Tuning the density of WTeS (R3m) by pressure

Target: a density of 9.42 g/cm³ ± 0.03 g/cm³ for WTeS (R3m). Parameter varied: pressure. Method: PBE+D3(BJ), VASP 6.6.1. Only the settings 0, 1, 2 and 4 GPa are available for the calculations.

Starting at 0 GPa, the calculation yields 9.25 g/cm³. The current result is too low. It is known that pressure raises the density, so the search moves to 2 GPa, where the value is 9.55 g/cm³.

A straight line through the last two runs reaches the target at about 1.1 GPa. The nearest available setting is 1 GPa, which gives 9.41 g/cm³. The value is within the tolerance, which ends the search after three runs.